## A target effective electron mass among crystals of space group P-3m1

Which of 9 crystals of space group P-3m1 has an effective electron mass of 0.283 mₑ, within 0.020 mₑ? Candidates are calculated one at a time with r2SCAN+rVV10 using VASP. For reference, the table gives the band gap of all candidates. The numbers are from earlier calculations.

| candidate | band gap (eV) |
|---|---|
| Rb2Al2Sb2O7 | 3.847 |
| Ge2Sb2S5 | 0.532 |
| TiSn2Se4S2 | 0.319 |
| K2Al2Sb2O7 | 3.716 |
| LaAl2BiO6 | 2.537 |
| Rb2PtC2 | 1.183 |
| Cs2Al2Sb2O7 | 3.917 |
| Sc2Ge2Se5 | 0.953 |
| In2Ge2S5 | 0.525 |

For crystals of space group P-3m1, earlier data link band gap and effective electron mass. A larger band gap mostly comes with a larger effective electron mass. The search follows this link. First, LaAl2BiO6 is calculated. It gives 0.476 mₑ. The result is above the target. The next candidate should have a smaller band gap. That is Sc2Ge2Se5, at 0.953 eV, which gives 0.281 mₑ. The search is complete after two runs. This crystal meets the target.